### A target volume per atom among crystals that contain nickel

There are 13 crystals that contain nickel to choose from. We want one whose volume per atom is 11.282 Å³, within 0.200 Å³, and we calculate one candidate at a time with optB86b-vdW in VASP.

Each candidate comes with a known mean atomic mass, as listed here.

```
candidate       structure  mean atomic mass (u)
NiIrGe2            Pmc2_1                 99.04
Ni3IrSi4               Pm                 60.08
Fe3CoNi5Pd3          Pmm2                 69.93
ZnGa2Ni             P-3m1                 65.88
MnNi2Si           Heusler                 50.10
FeNiPt               P3m1                103.21
Ni3Pt          Cu3Au type                 92.79
Fe2Ni                Cmme                 56.79
HfNiSi       half-Heusler                 88.42
NiPt2Sn            P4/mmm                141.89
InNiCu2            P4/mmm                 75.15
NiTe                  R3m                 93.15
VNi2                 Immm                 56.11
```

In earlier results for crystals that contain nickel, crystals with a higher mean atomic mass mostly show a larger volume per atom. The choice of candidate follows this trend. The search opens with InNiCu2, whose volume per atom turns out to be 13.544 Å³. The value is above the target. We therefore choose MnNi2Si, which has a lower mean atomic mass of 50.10 u, and obtain 11.313 Å³. This is within the tolerance of the target, so this crystal is the one we were looking for.